Which of 11 crystals of space group R3m that contain fluorine has a maximum atomic spin moment of 2.99 μB, within 0.08 μB? The maximum atomic spin moment is calculated with PBE+U in VASP 6.6.1, one candidate at a time.

Earlier calculations give the following volume per atom for each of the candidates.

\begin{tabular}{lr}
\hline
candidate & volume per atom (Å³) \\
\hline
Rb2MnNiF6 & 16.2 \\
Cs2MnCuF6 & 17.5 \\
LaMn3F15 & 14.2 \\
K2MnNiF6 & 15.4 \\
Li3Ni3OF7 & 10.8 \\
CrCu4F7 & 14.9 \\
Cs2MnFeF6 & 17.8 \\
Cs2MnNiF6 & 17.3 \\
Cs2CoNiF6 & 16.6 \\
LiCo2OF3 & 11.3 \\
Cs2MgMnF6 & 17.4 \\
\hline
\end{tabular}

The search is guided by earlier results for crystals of space group R3m that contain fluorine, in which those with a larger volume per atom mostly also have a larger maximum atomic spin moment. The first candidate is Cs2MnFeF6, and its maximum atomic spin moment comes out as 4.67 μB. This is above the target, and LaMn3F15 is chosen next for its smaller volume per atom of 14.2 Å³. It yields 3.00 μB. With this, the search has found the crystal it was looking for after two runs.